### Finding the biaxial strain in its plane that gives AgBiPCl (single layer) its wanted band gap

At which biaxial strain in its plane does the band gap of AgBiPCl (single layer) reach 0.844 eV, within 0.020 eV? Calculations with r2SCAN in VASP 6.6.1 answer this. The available runs use -1, 0, +1 and +2 %, and nothing lies in between.

The search begins at 0 %, which gives 0.631 eV. This is too low, and a single run does not show which way to go. A second run at +2 % gives 0.846 eV. This lies within the tolerance, so the search stops after two runs.